# Search over biaxial strain in the (001) plane for a chosen density in NbC (rock salt)

The density of NbC (rock salt) is to be brought to 7.68 g/cm³ (tolerance 0.02 g/cm³) by varying the biaxial strain in the (001) plane. Each run uses PBE in VASP 6.6.1. Only the following settings are open for runs: 0, +0.75, +1.5 and +2.25 %.

At 0 % the first run gives 7.74 g/cm³.
So far the value is too high. The next run uses +1.5 %, chosen because stretching a crystal usually lowers its density. It gives 7.55 g/cm³.
A straight line through the last two runs reaches the target at about +0.47 %. Nearest available setting +0.75 %: 7.64 g/cm³.
The target 7.68 g/cm³ falls between the results of the neighbouring settings 0 % and +0.75 %. Neither is within tolerance. Best available: +0.75 %, 7.64 g/cm³. By linear interpolation the target would be reached near +0.45 %.